Here we search among crystals. There are 11 crystals of space group P3m1 to choose from. We want a mean nearest-neighbour distance of 2.03 Å (within 0.03 Å). Each calculation uses SevenNet 0.13.0 with SevenNet-l3i5 and covers one candidate.

Each candidate's mean atomic mass is known in advance. The table gives it:

<table>
<tr><th>candidate</th><th>mean atomic mass (u)</th></tr>
<tr><td>LuScBi2O6</td><td>73.39</td></tr>
<tr><td>TaWC</td><td>125.60</td></tr>
<tr><td>In2TlP3</td><td>87.82</td></tr>
<tr><td>MgHgS2</td><td>72.25</td></tr>
<tr><td>AlCo2Ag2As</td><td>72.58</td></tr>
<tr><td>Zn2CdHgS4</td><td>71.50</td></tr>
<tr><td>LiSbTeSe</td><td>83.82</td></tr>
<tr><td>Al2GaB3N6</td><td>20.01</td></tr>
<tr><td>CdCu2O3</td><td>47.92</td></tr>
<tr><td>Mg2Mn2Te3Se</td><td>77.53</td></tr>
<tr><td>AlGa5As6</td><td>68.76</td></tr>
</table>

For crystals of space group P3m1, past results show a trend. When the mean atomic mass is higher, the mean nearest-neighbour distance is mostly larger as well. We let this guide the search.

We start with MgHgS2. The result is 2.51 Å.

Above the target, so the next candidate should have a lower mean atomic mass. CdCu2O3, at 47.92 u, gives 2.01 Å.

We have found the crystal we were looking for. The search is over.